## A search of crystals that contain ruthenium for a chosen net spin moment per atom outside the frozen 4f shells

Which of 10 crystals that contain ruthenium comes to a net spin moment per atom outside the frozen 4f shells of 1.954 μB, give or take 0.100 μB? To find out, PBE+U calculations in VASP are run for one candidate at a time.

The table below lists the volume per atom for each candidate, taken from earlier calculations.

```
candidate           volume per atom (Å³)
PrGd2Ru (Pnma)                      28.5
EuEr2Ga3Ru2 (Cmcm)                  21.1
Ho2NiRuO6 (P2_1/c)                  11.4
Sm2NiRuO6 (P2_1/c)                  12.0
Nd4GdRu8Pb15 (Pm)                   23.9
Dy2NiRuO6 (P2_1/c)                  11.5
Nd2NiRuO6 (P2_1/c)                  12.3
SmEu2Ru6Sn5 (Immm)                  21.2
Gd2TmRu (Pnma)                      27.0
SmEu2Ru2Ge2 (Pbcm)                  23.1
```

Earlier results for crystals that contain ruthenium show that those with a larger volume per atom mostly have a larger net spin moment per atom outside the frozen 4f shells, and this guides the choice of candidates. The crystal SmEu2Ru6Sn5 comes first, and its net spin moment per atom outside the frozen 4f shells turns out to be 0.945 μB. That is too low, so a crystal with a larger volume per atom is chosen next: Gd2TmRu, whose volume per atom is 27.0 Å³. It gives 3.675 μB. A straight line through the last two results puts the target at a volume per atom of about 23.3 Å³. Of the candidates left, SmEu2Ru2Ge2 comes nearest, at 23.1 Å³, and gives 2.004 μB. With this the result falls inside the tolerance, which identifies the crystal that was looked for.